For BaTiO3 (R3m), the pressure giving a volume per atom of 12.54 Å³, within 0.07 Å³, was sought. The runs used PBE in VASP. Runs were available for 0, 5, 10 and 15 GPa, and only for these.

A first run was made at 0 GPa. It gave 13.54 Å³. It is known that pressure lowers the volume per atom. With the value too high, 5 GPa was chosen next and gave 12.94 Å³. From the last two runs, a linear estimate placed the target near 8.3 GPa. Since 10 GPa was the closest available setting, it was used, giving 12.49 Å³. This lay close enough to 12.54 Å³, and the search was ended after three runs.